**Effect of pressure on the lattice parameter c of NiPtSi (P6_3/mmc)**

At which pressure does the lattice parameter c of NiPtSi (P6_3/mmc) reach 5.3675 Å, within 0.0040 Å? Calculations with PBEsol in VASP answer this. Values are available at 0, 2.5, 5, 7.5 and 10 GPa. Other settings have no entries.

The first run, at 0 GPa, gives 5.4213 Å. The current value is too high. The next setting is 2.5 GPa, because pressure usually shortens the lattice parameters. The result is 5.3980 Å. By a straight line through the last two points, the target lies at about 5.8 GPa. Nearest setting: 5 GPa. Result: 5.3752 Å. Still short of the target. We continue in the same direction to 10 GPa, which gives 5.3369 Å. The results at 5 GPa and 10 GPa bracket the target. We run at 7.5 GPa, which lies between them, and get 5.3558 Å. The results for 5 GPa and 7.5 GPa lie on either side of 5.3675 Å. No setting lies between them. Neither result is within the tolerance. The best one is 5 GPa, which gives 5.3752 Å. A straight line gives about 6.0 GPa for the target.